This entry seeks the thickness of a film with (100) faces at which GeO2 (rutile) has a minimum direct gap of 1.69 eV. A deviation of 0.04 eV is accepted. The runs use WC in Quantum ESPRESSO 7.5. The structures used here come from an earlier relaxation with PBE. Each run must use one of the settings 4.5, 6.7, 8.9 and 11.2 Å.

Run one is at 6.7 Å. It gives 2.14 eV.

This is too high. One run does not show which way to go. A second run at 11.2 Å gives 1.70 eV. This is close enough to the target. No further runs are needed.